# Searching among crystals of space group I4/mcm for a set value of Young's modulus

The goal is to find, among 11 crystals of space group I4/mcm, a crystal with a Young's modulus of 135.06 GPa. A deviation of 5.00 GPa is accepted. The Young's modulus of each candidate is computed separately with PET-MAD-S 1.6 in UPET 0.3.1. For each candidate, the formation energy is already available from earlier calculations. These values are collected in the following table.

| candidate | formation energy (eV/atom) |
|---|---|
| Th2Sn | −0.54 |
| Ga2Pd | −0.40 |
| Al5Pt | −0.47 |
| Th2Al | −0.33 |
| KClF4 | −1.55 |
| RuSn2 | −0.09 |
| Al5Cu | −0.04 |
| KHCl2 | −1.43 |
| Hf2Rh | −0.62 |
| RuGe2 | −0.09 |
| NaGaTe2 | −0.74 |

For crystals of space group I4/mcm, earlier results link the formation energy and the Young's modulus. Where the formation energy is higher, the Young's modulus is mostly higher. This guides the selection.

1. The first candidate is Th2Sn. Its Young's modulus comes out as 68.33 GPa.
2. This is too low. A crystal with a higher formation energy is next: RuSn2, with −0.09 eV/atom. It gives 135.62 GPa.

The search stops at RuSn2. Its value of 135.62 GPa lies close enough to 135.06 GPa.